## Screening crystals of space group Cm for a given effective hole mass

The search looks among 8 crystals of space group Cm for one with an effective hole mass of 0.4 mₑ, within 0.1 mₑ. Each candidate is calculated in turn with r2SCAN in the unnamed code. Structure relaxation was done earlier, with r2SCAN+D3(BJ).

Earlier calculations give the band gap of each candidate. The table below lists them.

```
candidate      band gap (eV)
NaHf2HO5                3.49
AlGa2In3Se3S3           1.28
GeSn2Se5S               0.63
Zr2Se3S                 0.73
Mo5Te2Se8               0.96
In8TeSe6S               0.83
Zr2SeS3                 1.02
NaZr2HO5                3.27
```

Earlier results for crystals of space group Cm suggest a rule. A larger band gap mostly comes with a larger effective hole mass. Candidates were chosen with this in mind.

1. In8TeSe6S is calculated first. Its effective hole mass comes out as 0.2 mₑ.
2. The result is too low. The next crystal, AlGa2In3Se3S3, has a larger band gap of 1.28 eV. It yields 0.4 mₑ.

The crystal meets the condition. The search took two runs.